The target is a minimum direct gap of 1.526 eV for GaInO3 (R3c), with a tolerance of 0.010 eV. The setting varied is the strain along [0001] under uniaxial stress. Each run uses PBEsol in the unnamed code. Calculations could be carried out at 0, +1.5, +3 and +4.5 % and at no other settings.

A first calculation at 0 % returns 1.772 eV. Since the first setting lies at one end of the range, a result that is too high leaves only one side open. The search moves to +3 %. This run gives 1.625 eV. A straight line through the last two runs reaches the target at about +5.0 %. The nearest available setting is +4.5 %. It gives 1.531 eV. The result falls within the tolerance. In total, the search took three runs.